11 films with (001) faces are candidates. Goal: ionisation energy 7.543 eV within 0.100 eV. The ionisation energy of each is computed in turn with PBEsol in VASP 6.6.1. All crystal structures come from a prior relaxation with PBE.

For each candidate, the band gap is already available from earlier calculations. Values are listed below.

| candidate | crystal structure | film | band gap (eV) |
|---|---|---|---|
| ScAl2InO6(001) | P2_1/c | 10.3 Å | 1.702 |
| Ge(001) | P4_32_12 | 5.4 Å, H-capped | 1.737 |
| Ti3S2O4(001) | – | 7 Å, S at the surface | 1.051 |
| CaMoO4(001) | I4_1/a | 11.6 Å | 3.272 |
| MgF2(001) | Pa-3 | 10.0 Å | 5.332 |
| TaNO(001) | P2_1/c | 7.7 Å | 1.905 |
| NaBiO2(001) | C2/c | 7.2 Å | 1.285 |
| MgGeO3(001) | C2/c | 10.3 Å | 2.019 |
| SiGeO4(001) | P2_1/c | 7.0 Å | 2.877 |
| CeO2(001) | I4_1/amd | 5.9 Å | 1.306 |
| PbS(001) | rock salt | 15.0 Å | 0.788 |

For films with (001) faces, earlier results indicate that band gaps and ionisation energies mostly rise together. Candidates are chosen accordingly. Starting with Ti3S2O4(001), the calculation gives 6.902 eV. Below target. ScAl2InO6(001), whose band gap is larger at 1.702 eV, gives 6.966 eV. The value is too low. MgGeO3(001), with a larger band gap of 2.019 eV, comes next and gives 6.673 eV. Against the rule of thumb, MgGeO3(001) lies further from the target. So band gap does not decide alone. The search goes on. Because the result was too low, the search turned to a larger band gap. SiGeO4(001), with a band gap of 2.877 eV, gave 7.252 eV. Linear estimate: target at band gap ≈ 3.308 eV. The closest remaining candidate, CaMoO4(001) at 3.272 eV, gives 7.514 eV. This crystal is the one sought. Search complete.